Here 13 crystals of space group Cm that contain phosphorus are searched for a minimum direct gap of 0.24 eV, within 0.05 eV. LDA runs in GPAW take them one after another. All crystals were relaxed with r2SCAN first.

For all candidates, the mean atomic mass is available beforehand:

```
candidate   mean atomic mass (u)
Al3Ga2P5                      38
Al2Ga2AsP3                    45
GaIn3P4                       67
Al4GaB3P8                     29
AlGa2InP4                     51
AlIn2AsP2                     66
Ga4InP5                       55
AlGa2P3                       43
Ga4As3P                       67
GaAlP2                        40
AlGaIn2P4                     56
In8AsP7                       76
AlGaInP3                      51
```

Earlier results for crystals of space group Cm that contain phosphorus show that a higher mean atomic mass mostly goes with a smaller minimum direct gap. This guides the choice.

First up: Al4GaB3P8. Result: 0.84 eV. Too high. A crystal with a higher mean atomic mass comes next: Al2Ga2AsP3, at 45 u. It gives 1.43 eV. The result for Al2Ga2AsP3 moved away from the target, against the rule of thumb. Mean atomic mass is not all that counts. To bring the value down, the next candidate has a higher mean atomic mass: In8AsP7 (76 u). It returns 0.23 eV. Done in three runs: this crystal is the one that was looked for.